The question for this part of the work was which of 13 films that contain zirconium reaches a minimum direct gap of 1.9 eV, within 0.1 eV. We answered it with r2SCAN calculations in VASP, one candidate after another. For each of the candidates, the mean nearest-neighbour distance is available from previous calculations, as shown below.

```
candidate       crystal structure    film  mean nearest-neighbour distance (Å)
ZrHfSe4(010)               P2_1/m   4.0 Å                               2.5331
Zr2HfS6(0001)               P-3m1   8.7 Å                               2.5655
ZrSiO4(110)              I4_1/amd   4.7 Å                               1.7242
ZrSeO(100)                 P4/nmm   3.6 Å                               2.3274
ZrSiGe2O8(100)               Cmmm   9.3 Å                               1.8298
ZrSiSe(100)                P4/nmm   7.2 Å                               2.6130
ZrGeO4(101)                I4_1/a   8.8 Å                               1.8193
ZrSeS(110)                   Imma  10.7 Å                               2.5248
ZrS2(100)                  Pca2_1  12.8 Å                               2.4808
Cs2ZrI6(111)                Fm-3m  20.0 Å                               3.1485
Sr2ZrTiO6(100)               I4/m   5.6 Å                               2.0157
ZrSe2(100)                 Pca2_1  10.0 Å                               2.5907
ZrSnS4(110)                  Imma  10.3 Å                               2.4537
```

The selection was guided by the trend seen earlier for films that contain zirconium, in which a larger mean nearest-neighbour distance mostly comes with a smaller minimum direct gap. For ZrGeO4(101), the first candidate, the minimum direct gap turned out to be 3.9 eV. The result was too high. We therefore chose a candidate with a larger mean nearest-neighbour distance, ZrSnS4(110) with 2.4537 Å, and obtained 1.4 eV. A linear estimate from the latest two points places the target at a mean nearest-neighbour distance of about 2.3268 Å, and ZrSeO(100), whose mean nearest-neighbour distance of 2.3274 Å is closest among those left, gave 1.9 eV. With this result the sought crystal had been found, and no further candidates were examined.